Which biaxial strain in its plane gives MgSnSeS (single layer) a band gap of 1.488 eV, within 0.010 eV? We find out by calculation with PBEsol in VASP. Only the settings 0, +0.75, +1.5 and +2.25 % are open to us.

The search starts at +2.25 %, which gives 1.242 eV. The first run used an extreme setting. Its value is too low. Only settings on one side remain. The next run uses +1.5 %. It gives 1.317 eV. Draw a straight line through the last two results. It meets the target near -0.21 %. We run the nearest setting, 0 %, and get 1.483 eV. The result is close enough to 1.488 eV. The search is complete after three runs.

All runs so far are collected below in the order in which they were carried out.

```
strain (%)  band gap (eV)
2.25                1.242
1.5                 1.317
0                   1.483
```